At which pressure does the mean nearest-neighbour distance of TiAl2PbO6 (P4/mmm) reach 1.971 Å, within 0.001 Å? We answer this with PBE calculations in VASP 6.6.1. Calculations are available only at 0, 2.5, 5 and 10 GPa.

We start at 0 GPa and obtain 1.987 Å.

The value obtained so far is too high. It is known that pressure usually brings the atoms closer together, so the search moves to 5 GPa and obtains 1.971 Å. This lies within the tolerance, and the search ends after two runs.